Y2Al3BN6 (Cm): adjusting the pressure to reach a given lattice parameter a

Our question concerns Y2Al3BN6 (Cm): what pressure brings its lattice parameter a to 12.0865 Å, give or take 0.0070 Å? To find out, we run PET-OMat-S+D3(BJ) calculations in UPET 0.3.1. The calculations in this exercise can only be run at the following settings: 0, 1.5, 3, 4.5 and 6 GPa.

Our first run is at 0 GPa, and it comes out at 12.1264 Å. Since the value is too high and pressure usually shortens the lattice parameters, there is no need to test settings on the other side. The next run, at 3 GPa, produces 12.0591 Å. A linear estimate from the last two runs puts the target at roughly 1.8 GPa. The nearest setting available is 1.5 GPa, which gives 12.0847 Å. This meets the target of 12.0865 Å within the tolerance, and the search is complete.